Using FLEUR MaX-R8.1 with LDA (VWN), we search for the strain along [001] under uniaxial stress at which the minimum direct gap of BeBr2 (Ibam) equals 5.20 eV within 0.01 eV. Each crystal structure was first relaxed with PBE+D3(BJ), and the calculations were then performed on the relaxed structures. Calculations can only be run at the following settings: -3.6, -2.4, -1.2 and 0 %.

A first run at 0 % yields 5.12 eV. At the extreme setting the value is too low. With no setting further out to try, the search has to continue on the opposite side, and -1.2 % is the next candidate. Its result is 5.15 eV. From a straight line through the two most recent points, the target lies near -3.2 %. At -3.6 %, the nearest available setting, the result is 5.20 eV. The target of 5.20 eV is met within the tolerance, and the search ends here.

The following table gathers the runs described above, listed in the order they were done.

| strain (%) | minimum direct gap (eV) |
|---|---|
| 0 | 5.12 |
| -1.2 | 5.15 |
| -3.6 | 5.20 |